We search 13 crystals of space group P3m1 for a density of 2.50 g/cm³, within 0.40 g/cm³. Each candidate is calculated in turn with PBEsol in the unnamed code.

The mean atomic mass of each candidate is already known. The table lists it.

| candidate | mean atomic mass (u) |
|---|---|
| Al4GaP7N12 | 23.4 |
| Co3Pt4Sn4 | 130.2 |
| Co2Ni2PdPt | 89.5 |
| TiRu2MoN4 | 50.2 |
| NbSi3C4 | 28.2 |
| LiMnSO | 27.5 |
| In2SbAs | 106.6 |
| WMo7N8 | 60.5 |
| Al5InAs6 | 58.3 |
| Sc4InBP6 | 40.9 |
| Al2InSbAs2 | 73.4 |
| NaLiO2 | 15.5 |
| TiTa2VC2 | 80.8 |

In earlier results for crystals of space group P3m1, the mean atomic mass and the density mostly rise together. A higher mean atomic mass thus points to a higher density. This guides the choice.

For Sc4InBP6, the first candidate, the density is 3.15 g/cm³.

This is too high. So a crystal with a lower mean atomic mass is next: LiMnSO, with a mean atomic mass of 27.5 u. It gives 4.14 g/cm³.

This result goes the wrong way. By the rule of thumb, LiMnSO should have come closer. Clearly the mean atomic mass is not the only factor. The search continues. Since the result is too high, NaLiO2 comes next. Its mean atomic mass of 15.5 u is lower. The calculation gives 2.48 g/cm³.

The crystal matches the target within the tolerance. The search ends.